### Which of the crystals that contain chlorine has the wanted effective electron mass

The effective electron mass is to be 0.276 mₑ, within 0.040 mₑ, for one of 10 crystals that contain chlorine. Candidates are calculated singly with PBE, using VASP 6.6.1.

We begin with the band gap of each candidate, known from earlier calculations.

```json
[
  {"candidate": "Na3ICl2", "structure": "P-3m1", "band gap (eV)": 2.96},
  {"candidate": "K3BiSbCl9", "structure": "P3m1", "band gap (eV)": 2.68},
  {"candidate": "BaSrCl2F2", "structure": "R-3m", "band gap (eV)": 3.88},
  {"candidate": "AlAuAsCl", "structure": "R3m", "band gap (eV)": 0.90},
  {"candidate": "BaCSNCl", "structure": "P2_1/m", "band gap (eV)": 4.14},
  {"candidate": "Ag4I3Cl", "structure": "Pm-3m", "band gap (eV)": 0.36},
  {"candidate": "Na6IClO2", "structure": "P4/mmm", "band gap (eV)": 1.98},
  {"candidate": "Rb2ZrWCl6", "structure": "P-3m1", "band gap (eV)": 0.41},
  {"candidate": "Rb3BiSbCl9", "structure": "P3m1", "band gap (eV)": 2.76},
  {"candidate": "Li5PS4Cl2", "structure": "Amm2", "band gap (eV)": 2.71}
]
```

In earlier results for crystals that contain chlorine, the band gap and effective electron mass mostly rise together, a larger band gap going with a larger effective electron mass. This shapes the choice.

The calculation for Li5PS4Cl2, taken first, gives 1.251 mₑ. Too high, so Ag4I3Cl is tried next, with its smaller band gap of 0.36 eV. Result: 0.299 mₑ. The result agrees with the target of 0.276 mₑ within the tolerance, so this is the crystal sought.